## Setting the mean nearest-neighbour distance of Ta2NbN3 (P-6) through the biaxial strain in the (0001) plane

I search for the biaxial strain in the (0001) plane that gives Ta2NbN3 (P-6) a mean nearest-neighbour distance of 2.078 Å, within 0.001 Å. The runs use PBEsol in VASP. I can run the calculations at -1, -0.5, 0, +0.5 and +1 % and at no other settings.

My first run is at −1 %. It gives 2.063 Å. At this point the result is too low, and stretching a crystal usually moves its atoms apart. That points to −0.5 %, and the run there gives 2.069 Å.

The value moves toward the target without reaching it, so I go on to 0 % and get 2.074 Å. A straight line through the last two runs reaches the target at about +0.40 %. The nearest setting available is +0.5 %, and it gives 2.080 Å. Although 2.078 Å falls between the results for the neighbouring settings 0 % and +0.5 %, neither of them comes within the tolerance, so the search ends without a match. Of the two, +0.5 % comes closest with 2.080 Å, and interpolating linearly between them puts the target near +0.33 %.

For reference, this table collects every run from the text above, in the order in which I ran them.

| strain (%) | mean nearest-neighbour distance (Å) |
|---|---|
| −1 | 2.063 |
| −0.5 | 2.069 |
| 0 | 2.074 |
| 0.5 | 2.080 |